### The strain along [100] under uniaxial stress at which TiSn3Se4S4 (Cm) attains a given volume per atom

The question is at which strain along [100] under uniaxial stress the volume per atom of TiSn3Se4S4 (Cm) reaches 23.835 Å³, within 0.030 Å³. Calculations with PBEsol in VASP provide the answer. Only the settings -3, -1.5, 0, +1.5 and +3 % can be examined, as the runs are restricted to these values.

At 0 %, the initial run yields 23.991 Å³. It is known that stretching a crystal usually gives it more volume. As the result so far was too high, the search continued with −3 %, yielding 23.690 Å³.

The straight line connecting the two latest results crosses the target at about −1.6 %, and the nearest available choice, −1.5 %, gives 23.832 Å³. This lies within the tolerance, and the search ended there.

In the table below, the runs described above appear in the sequence in which they were performed.

```json
[
  {"strain (%)": 0, "volume per atom (Å³)": 23.991},
  {"strain (%)": -3, "volume per atom (Å³)": 23.690},
  {"strain (%)": -1.5, "volume per atom (Å³)": 23.832}
]
```